# The maximum zone-centre phonon frequency without LO shift of crystals of four elements: a search for a wanted value

The task is to find, among 13 crystals of four elements, a crystal with a maximum zone-centre phonon frequency without LO shift of 608.17 cm⁻¹, within 20.00 cm⁻¹. We calculate the maximum zone-centre phonon frequency without LO shift for one candidate after another, with PET-OMat-S in UPET 0.3.1. The following table shows the mean atomic mass for all candidates, taken as known.

```
candidate            mean atomic mass (u)
ZrTiW2N4 (Pmm2)                      70.3
Ti3NiPd4Si8 (Pm)                     53.3
Mn2CoNiP2 (P2_1/m)                   48.2
TaNbAl2O8 (Cm)                       38.0
HgPt10Si2Pb (Pmmm)                  172.5
AlInCu2Au2 (P-6m2)                  110.5
NaLiBi2Se4 (P4mm)                    95.5
Ba2CuAuAs2 (P-6m2)                  114.2
Co2NiIrGe4 (P4/mmm)                  82.4
TiMo2SnS8 (C2/m)                     51.2
ScRuBi2O6 (R3)                       66.0
LiHgSnSb2 (P-4m2)                   114.0
CsCdI2Cl (Pmmm)                     106.9
```

The choice is guided by what earlier results show for crystals of four elements. Within this group, a higher mean atomic mass mostly comes with a lower maximum zone-centre phonon frequency without LO shift.

Our starting candidate is TaNbAl2O8. Its maximum zone-centre phonon frequency without LO shift turns out to be 919.34 cm⁻¹. This is too high, so we turn to a crystal with a higher mean atomic mass: NaLiBi2Se4, whose mean atomic mass is 95.5 u. It gives 235.14 cm⁻¹. A linear estimate gives a mean atomic mass of about 64.2 u. Among the remaining candidates, ScRuBi2O6 comes closest at 66.0 u. It gives 611.57 cm⁻¹. The result lies within the tolerance, which makes this the crystal sought. No further candidates need to be checked.